Picking one of the crystals of space group F-43m by its Fermi velocity

The task is to find, among 11 crystals of space group F-43m, a crystal with a Fermi velocity of 5.322 ×10⁵ m/s give or take 0.300 ×10⁵ m/s. We work through the candidates one by one, using LDA in VASP. Earlier calculations provide the volume per atom of every candidate, as listed here.

```
candidate  volume per atom (Å³)
TiNbMo2                   15.47
AlNiWMo                   13.71
Li2InAg                   16.26
LiGaAuPt                  14.58
MnCoAgSn                  14.50
Li2AgPb                   17.43
NbWMo2                    15.66
Cu2AgSb                   15.68
InNi2Au                   14.06
MnAlAgPt                  14.33
InAgAuPd                  16.54
```

When choosing among crystals of space group F-43m, it helps that a larger volume per atom has mostly gone with a higher Fermi velocity in earlier results for such crystals. We let this guide the search.

The first candidate is Li2InAg, and its Fermi velocity comes out at 10.578 ×10⁵ m/s. The value lies above the target, so we turn to MnAlAgPt, whose volume per atom of 14.33 Å³ is smaller. It comes out at 5.371 ×10⁵ m/s. So this crystal is the one we were searching for, and we can stop here.